Here I look among 14 crystals that contain vanadium for one with a maximum zone-centre phonon frequency without LO shift of 465.4 cm⁻¹ within 20.0 cm⁻¹, calculating each candidate in turn with SevenNet-0 in SevenNet.

From earlier calculations, the candidates have the following mean nearest-neighbour distances.

| candidate | structure | mean nearest-neighbour distance (Å) |
|---|---|---|
| Ti2V | P-6m2 | 2.6371 |
| ZrVN2 | P4/mmm | 2.1810 |
| V3Cu2 | I4/mmm | 2.5527 |
| VCr2N3 | P-6m2 | 2.0497 |
| Nb2VCN2 | P-3m1 | 2.1418 |
| SrCaV2O6 | P4/mmm | 2.0835 |
| Ce2NbVO8 | I-4 | 1.9665 |
| VMnZnAl9 | P-6m2 | 2.6175 |
| VCr2Sn | Heusler | 2.6361 |
| TiV2MoO8 | Cmmm | 1.9558 |
| HfTa2V4N7 | C2/m | 2.0761 |
| ZrVMn | Imma | 2.6539 |
| VN | zinc blende | 1.9224 |
| VWN2 | Imm2 | 2.1015 |

I choose using a trend from earlier results for crystals that contain vanadium: where the mean nearest-neighbour distance is larger, the maximum zone-centre phonon frequency without LO shift is mostly lower.

I begin with V3Cu2 and get a maximum zone-centre phonon frequency without LO shift of 259.8 cm⁻¹.

Since that falls short, I pick ZrVN2, with the smaller mean nearest-neighbour distance of 2.1810 Å. Its result is 462.3 cm⁻¹.

This crystal meets the requirement, and the search ends.